MoS2 (R3m): setting the volume per atom by adjusting the strain along [1-100] under uniaxial stress

To find the strain along [1-100] under uniaxial stress at which MoS2 (R3m) has a volume per atom of 17.073 Å³ (within 0.020 Å³), I did a series of LDA+SOC runs with the unnamed plane-wave code. The calculations can only be run at -2, -1, 0, +1 and +2 %.

I started at 0 %, which gave 16.904 Å³. Because stretching a crystal usually gives it more volume, a value that is too low tells you which side of the range to search. I therefore went to +2 % and got 17.066 Å³. That falls within the tolerance, so no further runs were needed.